Target: a surface energy of 1.699 J/m² for PdPtSi2 (Pmn2_1), within 0.004 J/m². The setting varied is thickness of a film with (100) faces, and each run uses rev-vdW-DF2 in CP2K. Runs can be performed only at 3.5, 5.3, 7.1 and 8.8 Å.

Starting at 5.3 Å gives 1.654 J/m². The result falls short of the target. To find the direction, a second run is made at 8.8 Å, which gives 1.697 J/m². That is close enough to 1.699 J/m², and the search finishes here.